This search looks for the share of Si replaced by Al at which the lattice parameter b of Co2NiPtSi4 (Pm) hits 3.3042 Å to within 0.0090 Å, using PBEsol as implemented in VASP. Runs are possible only at 0, 6.25, 12.5 and 25 %.

The first run, at 12.5 %, gives 3.2508 Å. That is too low, and a single run does not tell us which way to go, so we make a second run at 25 %. It gives 3.1628 Å. A straight line through the last two runs reaches the target at about 4.9 %. The nearest setting we can use is 6.25 %, and it gives 3.2769 Å. From the last two runs, a straight line predicts the target at roughly 1.8 %. The nearest setting on offer is 0 %. It yields 3.3242 Å. We stop here with no setting that works. The results for 0 % and 6.25 % lie on either side of 3.3042 Å, and these two settings are next to each other, so there is nothing in between to try. Neither is within the tolerance. The closest is 0 %, giving 3.3242 Å, and a straight line between the two results crosses the target at about 2.6 %.